Among 15 crystals of three elements, one with a mean nearest-neighbour distance of 1.828 Å, within 0.040 Å, was sought. Each candidate was calculated in turn with PBEsol in VASP 6.6.1.

Known values of mean atomic mass for the candidates are listed below.

| candidate | structure | mean atomic mass (u) |
|---|---|---|
| AlIrMo2 | P4/mmm | 102.78 |
| ZrSiO4 | P2/c | 30.55 |
| Fe2NiPd | Pmm2 | 69.20 |
| Li6Tl5Cd | P3m1 | 98.00 |
| Na2HgSe2 | I4/mmm | 80.90 |
| Si3Bi4O12 | I-43d | 58.53 |
| Zn5TeS4 | R3m | 58.27 |
| LuScO3 | I4/mcm | 53.58 |
| CaGa2H2 | P-3m1 | 36.31 |
| Sc3InN4 | R-3m | 38.21 |
| HfTiO4 | I4_1md | 48.39 |
| Ga3InN4 | R3m | 47.50 |
| CrSbO3 | R3c | 44.35 |
| NbPO5 | C2/c | 29.12 |
| Fe2CuPd | P3m1 | 70.41 |

Earlier results for crystals of three elements showed that those with a higher mean atomic mass mostly had a larger mean nearest-neighbour distance. This guided the choice of candidates.

HfTiO4 was taken as the first candidate. Its mean nearest-neighbour distance was 1.965 Å. Since the value was too high, Sc3InN4 was calculated next, as its mean atomic mass of 38.21 u was lower. The result was 2.246 Å. Contrary to the rule of thumb, Sc3InN4 took the value further from the target. The mean atomic mass alone did not decide the outcome, and the search went on. Being too high, this pointed to a crystal with a lower mean atomic mass. The choice was NbPO5, with 29.12 u, and it gave 1.647 Å. A linear estimate from the last two results placed the target near a mean atomic mass of 31.87 u. The closest remaining candidate was ZrSiO4, at 30.55 u, which gave 1.820 Å. After four runs, ZrSiO4 gave 1.820 Å, which met the target.